At what shear strain between [100] and [001] does the mean nearest-neighbour distance of FeNi (P4/mmm) come to 2.502 Å, within 0.001 Å? This is settled by calculations with GPAW 26.7.0 using r2SCAN. Because runs can be performed only at 0, +1.12, +2.25 and +3.38 %, the discussion that follows is confined to these settings.

Starting at 0 %, one obtains 2.512 Å.
A value that is too high at the very end of the range leaves only the settings on one side to be tried, and the search accordingly moved to +1.12 %, where the result was 2.502 Å.
This value is within the tolerance of the target, so no further runs were needed, and the search was complete after two runs.